### The density across crystals of space group P-4m2 that contain phosphorus and the search for a target value

The question: which of 13 crystals of space group P-4m2 that contain phosphorus has a density of 2.72 g/cm³, within 0.10 g/cm³? The density is calculated with GFN1-xTB in tblite, one candidate at a time. The candidates and their known mean atomic mass:

| candidate | mean atomic mass (u) |
|---|---|
| Al4AsP3 | 34.5 |
| Al6AsP5 | 32.6 |
| Al2AsP | 40.0 |
| In6AsP5 | 76.6 |
| Al3AsP2 | 36.3 |
| Al4As3P | 45.5 |
| GaInAsP | 72.6 |
| In3AsP2 | 80.2 |
| In2AsP | 83.9 |
| InB3P4 | 33.9 |
| In4SbAsP2 | 89.7 |
| AlInAsP | 61.9 |
| Al3Ga3As4P2 | 54.3 |

Among crystals of space group P-4m2 that contain phosphorus, a higher mean atomic mass mostly goes with a higher density. Earlier results show this. It guides which candidate to try next.

1. First candidate: In4SbAsP2, with a density of 5.20 g/cm³.
2. Too high. The next choice is Al3AsP2, whose mean atomic mass is lower, at 36.3 u. Its result is 2.81 g/cm³.

This is the crystal we wanted. No further candidates are needed.